Among crystals of three elements, a crystal with the wanted minimum direct gap

Out of 11 crystals of three elements, we want the one with a minimum direct gap of 0.64 eV within 0.10 eV. The minimum direct gap comes from r2SCAN+rVV10 calculations in VASP, done candidate by candidate. The table below lists the volume per atom of each candidate, taken from earlier calculations.

| candidate | structure | volume per atom (Å³) |
|---|---|---|
| InH2N | P3m1 | 12.777 |
| K2PtH4 | I4/mmm | 17.675 |
| W3MoSe8 | P-6m2 | 20.767 |
| H4BrN | P-43m | 10.498 |
| Ga2InAs3 | P3m1 | 24.392 |
| AlPS4 | I-4 | 22.003 |
| Al2GaP3 | P3m1 | 20.292 |
| LiInO2 | R-3m | 10.809 |
| GaInTe2 | P6_3mc | 33.136 |
| MoH3F3 | R3m | 8.199 |
| PdN2O6 | P2_1/c | 11.611 |

Earlier results tell us that for crystals of three elements, the minimum direct gap is mostly smaller when the volume per atom is larger. That guides the choice here.

1. The first candidate is AlPS4. Its minimum direct gap comes out as 2.99 eV.
2. To bring the value down we choose a larger volume per atom: GaInTe2 has 33.136 Å³ and gives 0.63 eV.

This is within the tolerance, so the search ends with this crystal after two runs.